**Finding the pressure that gives Co2NiSi6 (P-3m1) a chosen change in volume per atom**

Which pressure gives Co2NiSi6 (P-3m1) a change in volume per atom of -5.5 %, within 0.2 %? Calculations with r2SCAN, carried out in VASP, settle this. Calculations are available only at 4, 8, 12 and 16 GPa.

The first setting tried is 4 GPa. It gives -2.0 %. The first run used an extreme setting, and its value was too high. Only settings on one side therefore remain. The next run uses 12 GPa. It gives -5.4 %. This lies within the tolerance of the target, and the search ends.